My question here is simple: what biaxial strain in the (0001) plane brings the band gap of Si5SnC6 (P3m1) to 0.72 eV, give or take 0.02 eV? To find out, I ran PBE calculations in GPAW. Only the following settings could be computed: -2.4, -1.6, -0.8 and 0 %.

At −1.6 %, the result is 0.61 eV. The result is too low, and I do not yet know which way to turn. At −2.4 %, I get 0.49 eV. Fitting a straight line to the last two runs points to about −0.87 %. The nearest setting, −0.8 %, gives 0.71 eV. That is close enough to the target of 0.72 eV, so the search ends after three runs.